Selection of a crystal by maximum zone-centre phonon frequency without LO shift from crystals of two elements

Which of 10 crystals of two elements comes to a maximum zone-centre phonon frequency without LO shift of 168.55 cm⁻¹, within 20.00 cm⁻¹, was determined through successive PBE calculations in GPAW, one candidate per run. The candidates and their volume per atom, as known from earlier calculations, are set out below.

\begin{tabular}{lr}
\hline
candidate & volume per atom (Å³) \\
\hline
WC (zinc blende) & 12.95 \\
AlAu2 (I4/mmm) & 17.07 \\
Co3W (Cu3Au type) & 11.65 \\
Li3Ga (Fm-3m) & 16.25 \\
TaC (WC type) & 11.62 \\
TiB2 (P6/mmm) & 8.57 \\
TaMo (Cmmm) & 16.89 \\
InAu (P4/mmm) & 21.23 \\
Al3Rh (Cu3Au type) & 14.62 \\
Zr2Cu (I4/mmm) & 19.44 \\
\hline
\end{tabular}

Earlier results for crystals of two elements show that those with a larger volume per atom mostly have a lower maximum zone-centre phonon frequency without LO shift, and this trend guided the choice.

The search begins with AlAu2, which gives 241.53 cm⁻¹.

The value being too high, the search turns to Zr2Cu, which has a larger volume per atom (19.44 Å³). Its calculated value is 208.29 cm⁻¹.

According to a linear estimate, the target corresponds to a volume per atom of about 22.27 Å³. The candidate closest to this among those left is InAu (21.23 Å³), with a result of 82.57 cm⁻¹.

The search ended without a match. Taken together, the results and the rule that guided the search place the sought crystal at a volume per atom between 19.44 Å³ and 21.23 Å³, yet none of the remaining candidates falls within that interval. The closest value obtained was that of Zr2Cu, at 208.29 cm⁻¹.